# Which share of P replaced by As brings Al2Ga3P5 (Cm) to the set volume per atom

This search looks for the share of P replaced by As that brings the volume per atom of Al2Ga3P5 (Cm) to 22.8 Å³, within 0.1 Å³, using PET-OMAD-S in UPET. We can run at 0, 40, 60, 80 and 100 %, nothing in between.

At 40 % the result is 21.2 Å³. That is too low, and one run does not show which way to go, so a second run is made at 0 %. It gives 20.3 Å³. Reversing direction, the run at 60 % gives 21.7 Å³. Not far enough yet. The next run, further along at 100 %, gives 22.8 Å³. The search ends with this run, as the result lies within the tolerance.